# Search over biaxial strain in the (001) plane for a target density in Al4As3P (Amm2)

This report covers a search for the biaxial strain in the (001) plane that gives Al4As3P (Amm2) a density of 3.303 g/cm³ within 0.004 g/cm³, based on PBE calculations in VASP. Runs can only be made at the following settings: -2.4, -1.6, -0.8 and 0 %.

Run 1 at −2.4 %: 3.394 g/cm³.
The result so far is too high, and stretching a crystal usually lowers its density. On that basis the search continues with −0.8 %, which returns 3.334 g/cm³.
The last two runs, joined by a straight line, point to roughly +0.03 %. Run at 0 %: 3.305 g/cm³.
This is within tolerance of the target, and the search ends.

The following table records each of the runs above in the sequence in which they were made.

```
strain (%)  density (g/cm³)
−2.4                  3.394
−0.8                  3.334
0                     3.305
```